AlGa5P6 (Cm): setting the band gap by means of shear strain between [001] and [010]

The shear strain between [001] and [010] is varied until the band gap of AlGa5P6 (Cm) equals 1.51 eV to within 0.01 eV. Each run is a calculation with PBE in Quantum ESPRESSO 7.5. Calculations are available only at the following settings: 0, +0.75, +1.5 and +2.25 %.

At 0 %, the starting point, the calculation returns 1.63 eV. With the first run placed at the limit of the range and its value above the target, the choice of direction is fixed. The workflow proceeds to +0.75 %, for which the result is 1.61 eV. The change was in the correct direction but insufficient. Continuing to +1.5 % gives 1.57 eV. A straight line through the last two runs reaches the target at about +2.62 %. The nearest available setting is +2.25 %, which gives 1.51 eV. This result is within the tolerance, and the search ends after four runs.